Calculations with HSE06@PBE, run in GPAW, are used to locate the thickness of a film with (111) faces at which the ionisation energy of Mg2Ge (antifluorite) comes to 3.458 eV, with a tolerance of 0.020 eV. Relaxation of the crystal structures had been carried out with r2SCAN before the present calculations. Calculations are available at 3.7, 7.4, 11 and 14.7 Å and at no other settings.

Starting at 3.7 Å gives a value of 3.808 eV. Too high a value from the first run, made at the end of the available range, leaves only one direction open. The next run therefore uses 11 Å and gives 3.512 eV. Still short of the target after a step in the correct direction, the search continues at 14.7 Å, which gives 3.472 eV. The target of 3.458 eV is thereby met within the tolerance, after three runs in all.